The aim is to find the pressure at which BAs (zinc blende) has a lattice parameter a of 4.685 Å, within 0.004 Å. Each run is a GFN1-xTB calculation in tblite. Only the settings 0, 2.5, 5 and 10 GPa are available for runs.

The first run, at 0 GPa, gives 4.710 Å.

Value too high. The correction follows from the fact that pressure usually shortens the lattice parameters, so 2.5 GPa is run next and gives 4.686 Å. This is within the tolerance, and the search ends after two runs.